The question: which of 8 crystals that contain magnesium has a minimum direct gap of 0.5 eV, within 0.1 eV? The minimum direct gap is calculated with PBE+D3 in SIESTA 5.4.2, for one candidate at a time. The calculations used structures already relaxed with a different method, PBE.

The table below gives the known mean atomic mass of each candidate.

```
candidate         mean atomic mass (u)
MgZnSi2N4 (Pc)                    25.2
Mg3B2Se6 (Pnnm)                   51.7
MgZn2CdO4 (R3m)                   41.4
MgSiO3 (C2/c)                     20.1
Mg2As2O7 (C2/m)                   28.2
Mg3B2O6 (Pnnm)                    17.3
MgH2 (rutile)                      8.8
MgZn2O3 (P6_3mc)                  33.8
```

For crystals that contain magnesium, earlier results link mean atomic mass and minimum direct gap. Where the mean atomic mass is higher, the minimum direct gap is mostly smaller. That steers the search.

The first candidate is MgH2. Its minimum direct gap comes out at 4.6 eV. A higher mean atomic mass should bring the value down. So we try MgZn2CdO4, at 41.4 u. The result is 0.6 eV. The search ends here. This crystal is the one.